**The density across crystals of space group Cm and the search for a target value**

Among 11 crystals of space group Cm, which one reaches a density of 4.10 g/cm³, within 0.10 g/cm³? We calculate the density with PBEsol in SIESTA 5.4.2, candidate by candidate.

The mean atomic mass is available for all candidates:

| candidate | mean atomic mass (u) |
|---|---|
| MgZnCdPbTe4 | 115 |
| SrMg2Al2 | 38 |
| Al3GaO6 | 25 |
| Mg5HgTe2Se3S | 71 |
| La4B2N2O3 | 59 |
| InB4Sb5 | 77 |
| MgZn2Be2O5 | 25 |
| Sc2AlInN4 | 36 |
| Mn2CuBiSe4 | 87 |
| CoCu4Ag | 70 |
| SnPb4TeS4 | 120 |

For crystals of space group Cm, mean atomic mass and density tend to rise together. A higher mean atomic mass mostly means a higher density. This trend steers the search. We calculate Sc2AlInN4 first. Its density is 5.46 g/cm³. We are above the target. We pick a crystal with a lower mean atomic mass. That is Al3GaO6, with 25 u, and it gives 4.17 g/cm³. This crystal is the one sought. The search took two runs.